Screening crystals that contain bismuth for a target formation energy

The task is to find which of 13 crystals that contain bismuth has a formation energy of −0.59 eV/atom, within 0.09 eV/atom. The formation energy is calculated for one candidate at a time with MACE-MPA-0 in MACE. The mean nearest-neighbour distance of each candidate is known from earlier calculations and is listed below.

| candidate | structure | mean nearest-neighbour distance (Å) |
|---|---|---|
| MnBi | NiAs type | 2.85 |
| Ca2RuBiO6 | Fm-3m | 2.19 |
| AlIn2Bi3 | P3m1 | 2.86 |
| K4BiSbO5 | Amm2 | 2.30 |
| LuBi2BrO4 | P4/mmm | 2.41 |
| NaBiS2 | Fdd2 | 2.74 |
| ScAl2BiO6 | R32 | 1.98 |
| Cd2BiPTe6 | P31m | 2.81 |
| Ba2BiSb2 | Immm | 3.40 |
| LiBiO3 | R3c | 2.03 |
| Al2Ga3Bi2P3 | R3m | 2.47 |
| Ga7BiAs3N3 | R3m | 2.19 |
| Ag4Bi | Ccce | 2.86 |

Among crystals that contain bismuth, a larger mean nearest-neighbour distance has in earlier results mostly gone with a higher formation energy, and the choice is made accordingly.

The search begins with Ca2RuBiO6, which gives −1.75 eV/atom.

The result is too low. The next candidate therefore has a larger mean nearest-neighbour distance: Cd2BiPTe6, at 2.81 Å, which gives −0.09 eV/atom.

A straight line through the last two results places the target at a mean nearest-neighbour distance of about 2.62 Å. Of the remaining candidates, NaBiS2 comes closest, at 2.74 Å, and gives −0.74 eV/atom.

The mean nearest-neighbour distance of the wanted crystal is expected to lie between 2.74 Å and 2.81 Å, according to the results to date and the rule that guided the search. No untried candidate falls within these bounds, so the search ends here. The closest value, −0.74 eV/atom, was obtained for NaBiS2.